## Finding the strain along [100] under uniaxial stress that gives Sr2CoCuO6 (P4/mmm) a chosen density

Using VASP 6.6.1 with PBEsol, we search for the strain along [100] under uniaxial stress at which Sr2CoCuO6 (P4/mmm) reaches a density of 5.877 g/cm³, within 0.004 g/cm³. Calculations are available only at the following settings: -2, -1, 0, +1 and +2 %.

We start at 0 % and obtain 5.923 g/cm³. The value so far is too high. Since stretching a crystal usually lowers its density, the next setting should lie on the side this indicates, so we try +1 %. It gives 5.901 g/cm³. A linear estimate from the last two runs puts the target at about +2.1 %. The nearest setting we can use is +2 %, and it gives 5.877 g/cm³. With this, the target of 5.877 g/cm³ is met within the tolerance, and the search is complete.